Among 10 crystals of space group Pnma that contain tin, the one with a mean nearest-neighbour distance of 2.670 Å, within 0.050 Å, was sought by calculating one candidate after another with PBE in VASP 6.6.1. The following table gives the known mean atomic mass of each candidate.

```
candidate	mean atomic mass (u)
SrSnS3	60.5
Rh2Sn	108.2
SrSnO3	50.9
ZnSnO3	46.4
Ca2Sn	66.3
CdSnO3	55.8
SrSnSe3	88.6
Ba2Sn	131.1
Mg2SnS4	42.2
MgSnO3	38.2
```

The choice of candidates was guided by a trend seen earlier for crystals of space group Pnma that contain tin: where the mean atomic mass is higher, the mean nearest-neighbour distance is mostly larger as well.

1. The first calculation, for Ca2Sn, gives a mean nearest-neighbour distance of 3.223 Å.
2. Being too high, the result leads to MgSnO3, a candidate with a lower mean atomic mass of 38.2 u. Its calculation gives 2.055 Å.
3. Drawing a straight line through the last two points gives a mean atomic mass of roughly 53.0 u for the target, and the nearest remaining candidate, SrSnO3 (50.9 u), yields 2.181 Å.
4. Being too low, the result leads to SrSnS3, a candidate with a higher mean atomic mass of 60.5 u. Its calculation gives 2.667 Å.

This crystal meets the target within the tolerance and ends the search.